Problem: find the pressure for which the calculated lattice parameter c of CdH6C2 (P2_1/c) lies within 0.050 Å of 6.722 Å. Method: r2SCAN+D4+SOC, in the unnamed plane-wave code. Only the following settings are available for runs: 0, 2, 4 and 6 GPa.

The first run, at 4 GPa, gives 6.919 Å.

At this stage the value is too high. Physics helps with the next step: pressure usually shortens the lattice parameters. We therefore choose 6 GPa, which gives 6.726 Å.

We have reached the target of 6.722 Å within the tolerance, which ends the search.